Calculations with PBEsol (Quantum ESPRESSO 7.5) were run on one candidate after the other to find which of 11 crystals of space group P4/mmm has a maximum zone-centre phonon frequency without LO shift of 626.9 cm⁻¹, with a tolerance of 20.0 cm⁻¹. For each candidate, the known mean atomic mass is given in the following table.

```
candidate  mean atomic mass (u)
HfNbC2                       74
ZnNiCu2                      63
ScInN2                       47
TaCu2Ir                     125
HfVB2                        63
CuMo                         80
NbRu2Mo                      98
Al2RhIr                      87
SrZnF4                       38
TiRu6Mo                      94
Ti2CN                        30
```

Among crystals of space group P4/mmm, a higher mean atomic mass has mostly gone with a lower maximum zone-centre phonon frequency without LO shift in earlier results, and the choice of candidates follows this trend.

Calculation starts with TiRu6Mo, which gives 229.2 cm⁻¹.

Since the value falls short, a candidate with a lower mean atomic mass comes next. That is Ti2CN (30 u), which gives 610.9 cm⁻¹.

This matches 626.9 cm⁻¹ within the tolerance, and the search ends with this crystal.